**The mean nearest-neighbour distance of SiC2N4 (Pn-3m) as a function of pressure**

At what pressure is the mean nearest-neighbour distance of SiC2N4 (Pn-3m) equal to 1.2655 Å, within 0.0006 Å? We settle this with PET-OMAD-S calculations in UPET. Keep in mind that the runs are limited to 0, 1, 2, 3 and 4 GPa.

The first run, at 4 GPa, gives 1.2632 Å. So far the result is too low. We know that pressure usually brings the atoms closer together. That points us to 2 GPa, and this run gives 1.2683 Å. A linear estimate from the last two points puts the target near 3.1 GPa, so we run at 3 GPa, the closest setting, and get 1.2657 Å. That meets the target: at 3 GPa, the value is 1.2657 Å, after three runs in total.